Finding a crystal with a given band gap among crystals of three elements

We look for a crystal with a band gap of 2.84 eV, within 0.10 eV, among 9 crystals of three elements. Each candidate is calculated separately with HSE06@PBE, using GPAW 26.7.0. The geometries of the crystals come from an earlier relaxation with r2SCAN.

The mean atomic mass of each candidate is known beforehand and appears in the table below.

```
candidate  structure  mean atomic mass (u)
GeSnO4       P-42_1m                 42.56
GeSnO4        I4_1/a                 42.56
In2BN3          P3m1                 47.08
Pb4SeS3         C2/m                125.49
ZrGeO4         I-4m2                 37.98
NaTaO3          Amm2                 50.39
K2SnF6         Fm-3m                 34.54
Al5In3P8        P3m1                 45.45
Cs3P2Cl9       P-3m1                 55.69
```

Among crystals of three elements, a higher mean atomic mass has mostly gone together with a smaller band gap in earlier results, and the search uses this as a guide.

The first calculation, for Al5In3P8, yields a band gap of 1.94 eV. To raise the value toward the target, we move to a lower mean atomic mass with K2SnF6, whose mean atomic mass is 34.54 u. Its result is 7.93 eV. The result lies above the target, so the next choice is GeSnO4 (P-42_1m), with a higher mean atomic mass of 42.56 u. This gives 2.87 eV. That value is close enough to the target of 2.84 eV, so this crystal is the one sought.